Tuning the formation energy of WMoSe3S (Pmn2_1) by share of Se replaced by Te

Which share of Se replaced by Te gives WMoSe3S (Pmn2_1) a formation energy of -0.707 eV/atom, within 0.020 eV/atom? Runs with PBE+D3(BJ) in VASP are used to find it. Runs are available only at 0, 33.3, 66.7, 83.3 and 100 %.

Starting at 83.3 %, the calculation gives -0.387 eV/atom. This is above the target. A second run at 66.7 % is needed to see the trend. It gives -0.460 eV/atom. A straight line through the last two runs reaches the target at about 11 %. The nearest available setting is 0 %. It gives -0.695 eV/atom. No further runs are needed. The tolerance is met.